Data on crystals that contain potassium: selection by maximum zone-centre phonon frequency without LO shift

A crystal with a maximum zone-centre phonon frequency without LO shift of 943.44 cm⁻¹, to within 30.00 cm⁻¹, is to be found among 11 crystals that contain potassium. Each candidate is calculated in turn with MACE-MPA-0 in MACE. The following table lists the candidates together with their volume per atom, taken from earlier calculations.

\begin{tabular}{lrr}
\hline
candidate & structure & volume per atom (Å³) \\
\hline
K2TaVO6 & P4mm & 15.465 \\
K3SbO4 & P-43n & 21.741 \\
KLaZrO4 & P4/nmm & 16.540 \\
KNa2PS4 & I-42m & 25.676 \\
K2LaNdO4 & I-4m2 & 17.999 \\
KLaZnH6 & P3m1 & 11.225 \\
K2TeI6 & Fm-3m & 46.470 \\
KYHf2O6 & Amm2 & 14.041 \\
KBiS2 & R-3m & 27.949 \\
KZn4SbO3 & P-6m2 & 18.539 \\
KScTi2O6 & Fm-3m & 11.524 \\
\hline
\end{tabular}

Among crystals that contain potassium, a larger volume per atom has mostly been found together with a lower maximum zone-centre phonon frequency without LO shift in earlier results, and the selection was guided accordingly.

The calculation for the first candidate, KBiS2, yields 236.99 cm⁻¹. A crystal with a smaller volume per atom is required, as the last value is too low. KLaZnH6, whose volume per atom is 11.225 Å³, yields 1291.27 cm⁻¹. The straight line through the two latest results indicates a volume per atom of about 16.743 Å³. Among those left, KLaZrO4, at 16.540 Å³, is nearest. It yields 777.86 cm⁻¹. A straight line through the last two results puts the target at a volume per atom of about 14.826 Å³. Of the remaining candidates, K2TaVO6 comes closest (15.465 Å³), and it gives 923.64 cm⁻¹. The target 943.44 cm⁻¹ is thereby met, so this crystal was taken as the one looked for.